This entry tracks a search for the biaxial strain in the (0001) plane that brings the density of LaAl2BiO6 (R32) to 7.512 g/cm³, within 0.020 g/cm³, using PET-OMAD-S calculations in UPET 0.3.1. Calculations are available only at the following settings: -1.5, -0.75, 0, +0.75 and +1.5 %.

A first calculation at 0 % yields 7.613 g/cm³. The value so far is too high. Since stretching a crystal usually lowers its density, the next setting to try is +1.5 %, which gives 7.440 g/cm³.

A straight line through the last two runs reaches the target at about +0.88 %. The nearest available setting is +0.75 %, which gives 7.525 g/cm³. That meets the target within the tolerance, which ends the search after three runs.